We look for the biaxial strain in the (100) plane at which the mean nearest-neighbour distance of TiCu (P4/nmm) reaches 2.5595 Å, within 0.0010 Å, using PBEsol in the unnamed code. Any run has to use one of -2.4, -1.2, 0, +1.2 and +2.4 %.

Starting at 0 %, the calculation yields 2.5645 Å. The value so far is too high. Since stretching a crystal usually moves its atoms apart, the next run uses -2.4 %, which gives 2.5549 Å. The linear estimate from the last two runs is about -1.2 %. At -1.2 %, the nearest setting available, the result is 2.5589 Å. Since this falls within the tolerance, no further run is needed.